Using CHGNet 0.3.0 in the chgnet package, we search for the biaxial strain in the (110) plane at which the density of YSc2N3 (I4/mmm) equals 4.778 g/cm³, give or take 0.005 g/cm³. Calculations are available only at -2.25, -1.5, -0.75 and 0 %, so the answer has to be one of these settings.

The search opens with a run at -2.25 %, which gives 4.886 g/cm³. The value so far is too high. Since stretching a crystal usually lowers its density, the next setting to try is -0.75 %, which gives 4.816 g/cm³. Drawing a straight line through the last two results, we expect the target near +0.06 %. We therefore run at 0 %, the closest available setting, and obtain 4.777 g/cm³. That is close enough to 4.778 g/cm³, and the search stops after three runs.

Here, in the order they were made, are all the runs discussed above.

| strain (%) | density (g/cm³) |
|---|---|
| -2.25 | 4.886 |
| -0.75 | 4.816 |
| 0 | 4.777 |